**Target band gap for Ge3N4 (P6_3/m) and the biaxial strain in the (0001) plane that yields it**

This entry searches for the biaxial strain in the (0001) plane at which Ge3N4 (P6_3/m) has a band gap of 1.959 eV, within 0.040 eV. All runs use PBE in GPAW. Relaxation of the structures was done earlier, with PBEsol. Runs are available only at 0, +1, +2 and +3 %.

Run 1 at 0 % gives 2.178 eV. First run: extreme setting, value too high. Remaining settings lie on one side. Run at +2 % gives 1.698 eV. A straight line through the last two runs reaches the target at about +0.9 %. The nearest setting available is +1 %. It gives 1.951 eV. This is within the tolerance. The search ends.

Runs, in the order made:

```
strain (%),band gap (eV)
0,2.178
2,1.698
1,1.951
```